Calculations with PBE+D3(BJ) in VASP 6.6.1 are used to find out at which strain along [1-100] under uniaxial stress the band gap of SnSe2 (CdI2 type) equals 0.27 eV, within 0.01 eV. Only the following settings are available for runs: 0, +0.5, +1 and +1.5 %.

The run at 0 % comes first and gives 0.33 eV.

The result at the extreme setting exceeds the target, which leaves settings on a single side. Of these, +1 % is the next to run, and it returns 0.27 eV.

We have reached the target of 0.27 eV within the tolerance, which ends the search.